To find out which biaxial strain in the (001) plane gives Ag2AuPd (Pmm2) a density of 13.43 g/cm³, within 0.02 g/cm³, we carry out a series of EAM calculations in LAMMPS 22 Jul 2025. Calculations are available only at the following settings: -3, -2, -1 and 0 %.

The first run, at 0 %, gives 13.22 g/cm³. With the result too low, we can rely on a simple physical fact: stretching a crystal usually lowers its density. The setting that this suggests next is -1 %, and it gives 13.33 g/cm³. Drawing a straight line through the two most recent results, the target lies at roughly -1.9 %. At the nearest setting, -2 %, the result is 13.44 g/cm³. This is close enough to 13.43 g/cm³ to end the search, which took three runs in total.

Each run mentioned above appears in the table that follows, listed in the sequence in which it was made.

<table>
<tr><th>strain (%)</th><th>density (g/cm³)</th></tr>
<tr><td>0</td><td>13.22</td></tr>
<tr><td>-1</td><td>13.33</td></tr>
<tr><td>-2</td><td>13.44</td></tr>
</table>